Locating, among crystals of space group P4/mmm, a crystal of given density

Among 11 crystals of space group P4/mmm, I looked for one with a density of 4.739 g/cm³ within 0.200 g/cm³, calculating the density with LDA in CP2K for one candidate at a time.

The table below gives the known mean atomic mass of every candidate.

| candidate | mean atomic mass (u) |
|---|---|
| ZnCd2Br4F2 | 72.0 |
| RbCu4S3 | 54.5 |
| In2CoNi | 86.8 |
| CuScO2 | 35.1 |
| ZnSnTeSe | 97.7 |
| Al2NiCu | 44.1 |
| LaSn2Pb | 145.9 |
| ScInN2 | 46.9 |
| Al2SbAs | 62.7 |
| B2PN | 16.7 |
| YSc7N8 | 32.2 |

For crystals of space group P4/mmm, previous results indicate that the density is mostly higher when the mean atomic mass is higher. This guided my selection.

I started the search with RbCu4S3, whose density came out as 5.390 g/cm³.

The result lies above the target, which calls for a lower mean atomic mass. I took Al2NiCu, at 44.1 u, and its calculation gave 6.192 g/cm³.

The result for Al2NiCu moved away from the target, contrary to the rule of thumb, so the mean atomic mass is evidently not all that matters. I continued the search nonetheless. With the result too high, I selected B2PN, which has a lower mean atomic mass of 16.7 u. It yielded 3.515 g/cm³.

A straight line through the last two results puts the target at a mean atomic mass of about 29.2 u. Of the remaining candidates, YSc7N8 comes closest, at 32.2 u, and it gave 4.732 g/cm³.

This matches the target of 4.739 g/cm³ within the tolerance, so the search ended here after four runs.